The target is a band gap of 1.37 eV for InAs (zinc blende), with a tolerance of 0.06 eV. The setting varied is thickness of a film with (110) faces, and each point is calculated with LDA in VASP. Before these calculations, the structures were relaxed with PBE. No settings other than 4.4, 8.8, 13.1 and 17.5 Å can be run.

We start at 8.8 Å and obtain 0.69 eV.

This is too low, and one run does not show which way to go. A second run at 4.4 Å gives 1.39 eV. This is within the tolerance, so the search ends after two runs.